# A target maximum zone-centre phonon frequency without LO shift among crystals of space group P4/mmm that contain oxygen

The search covers 9 crystals of space group P4/mmm that contain oxygen and stops at one whose maximum zone-centre phonon frequency without LO shift is 581.91 cm⁻¹, within 10.00 cm⁻¹. Calculations use r2SCAN+rVV10 in the unnamed code, one candidate per run. Earlier calculations give the volume per atom of each candidate, listed below.

```
candidate  volume per atom (Å³)
MgPb3O4                    16.8
ZnPb3O4                    17.0
TaInGe2O6                  13.1
ScPb2SbO6                  13.3
Ca2TaBiO6                  14.7
SrHfAl2O6                   9.9
HfAl2PbO6                  10.1
HgPb3O4                    16.9
HfAl2SnO6                  10.0
```

The choice of candidate follows a trend from earlier results for crystals of space group P4/mmm that contain oxygen: where the volume per atom is larger, the maximum zone-centre phonon frequency without LO shift is mostly lower.

Calculation of SrHfAl2O6 comes first and gives 870.63 cm⁻¹. With the value too high, Ca2TaBiO6 follows, with a larger volume per atom of 14.7 Å³. It yields 785.29 cm⁻¹. Too high. The next candidate, ZnPb3O4, has a larger volume per atom of 17.0 Å³ and gives 579.96 cm⁻¹. That is within the tolerance, which ends the search with this crystal.